## Share of As replaced by P as a control on the lattice parameter a of GaAlAs2 (Cm)

The task is to find the share of As replaced by P at which the lattice parameter a of GaAlAs2 (Cm) reaches 17.536 Å, within 0.030 Å, using WC calculations in SIESTA 5.4.2. Only the settings 0, 33.3, 66.7, 83.3 and 100 % were available for the runs.

The search begins at 66.7 %, with a result of 17.100 Å. A second run at 100 % is needed, because the value is too low and one point alone does not show the direction. It gives 16.880 Å.

A straight line through the last two runs reaches the target at about 1 %. The nearest available setting is 0 %, which gives 17.539 Å. Here the target of 17.536 Å is met within the tolerance, after three runs in total.